Strain along a shortest lattice vector under uniaxial stress as a means of setting the maximum zone-centre phonon frequency without LO shift of BN (single layer)

The aim here is to find the strain along a shortest lattice vector under uniaxial stress for which BN (single layer) has a maximum zone-centre phonon frequency without LO shift of 1456 cm⁻¹, within 10 cm⁻¹, using non-SCC DFTB+LJ calculations in DFTB+. Runs are limited to -2.4, -1.2, 0, +1.2 and +2.4 %, and no intermediate settings are available.

We begin at 0 %, which gives 1431 cm⁻¹. This is too low, and a single run does not show which way to go, so a second run is made at +2.4 %. It gives 1381 cm⁻¹. Drawing a straight line through the two most recent points gives about -1.2 % for the target. The closest setting we can use is -1.2 %, and it yields 1487 cm⁻¹. None of the available settings gives a result within the tolerance of the target value. The target, 1456 cm⁻¹, lies between the results for -1.2 % and 0 %, which are adjacent settings. The closest result is 1431 cm⁻¹, for 0 %, and a straight line between the two results meets the target at about -0.5 %.

The runs described above are listed in the table below in the order in which they were carried out.

| strain (%) | max. phonon at Γ, no LO shift (cm⁻¹) |
|---|---|
| 0 | 1431 |
| 2.4 | 1381 |
| -1.2 | 1487 |